For AlGaO3 (R-3) we are looking for the share of Al replaced by Sc that gives a mean nearest-neighbour distance of 1.921 Å, with a tolerance of 0.005 Å. The calculations use SevenNet-l3i5 in SevenNet 0.13.0. The list of possible settings is short: 0, 25, 50, 75 and 100 %. Nothing outside that list can be run.

Starting at 50 %, we get 1.942 Å.

The value is above the target, and one point doesn't show us the direction. A second run at 75 % gives 1.965 Å.

A straight line through the last two runs reaches the target at about 27 %. The nearest setting we can use is 25 %, and it gives 1.919 Å.

Close enough, so no further runs are needed.